Searching among crystals of space group P3m1 for a chosen density of states near the Fermi level

A density of states near the Fermi level of 0.238 states/eV per atom, within 0.010 states/eV per atom, is the target. The 12 candidates are crystals of space group P3m1, and each is calculated individually with r2SCAN in VASP 6.6.1. The geometries used here come from an earlier relaxation with rev-vdW-DF2. The candidates and their known mean atomic masses are listed below.

```
candidate    mean atomic mass (u)
ReWTeSe3                    122.4
GeSn2C3                      57.7
NbSnSe2S2                    72.3
CdPbAsCl                    107.5
SiSnSbN                      70.6
TiSnTe4                     112.8
WSnSeS3                      79.6
TaWTe3Se                    137.8
ReSnSe2S2                    87.8
VMoTeSe3                     85.2
ZrWSeS3                      75.0
PtMo2Te4Se2                 117.3
```

The choice of candidates rests on earlier results for crystals of space group P3m1. In these, the density of states near the Fermi level is mostly higher where the mean atomic mass is higher. The first candidate is ReSnSe2S2. Its density of states near the Fermi level comes out as 0.405 states/eV per atom. Since the result lies above the target, a crystal with a lower mean atomic mass is taken next: GeSn2C3, at 57.7 u, which gives 0.242 states/eV per atom. The target was 0.238 states/eV per atom, and this result lies within the tolerance. This crystal is therefore the one that was sought.